This search looked for the share of Si replaced by Ge that brought the Young's modulus of NiSi2 (fluorite) to 84.1 GPa, within 2.0 GPa, using PET-OMAD-S calculations in UPET. The calculations could be set up only at the following settings: 0, 37.5, 50, 75 and 100 %.

The first calculation was done at 50 % and gave 106.7 GPa.

The result lay above the target, and a second point was needed to find the direction. At 75 % the value was 95.2 GPa.

A linear estimate from the last two runs put the target at about 99 %, so the next run was at 100 %, the closest setting available. It gave 85.2 GPa.

This met the target within the tolerance. In all, three runs were made.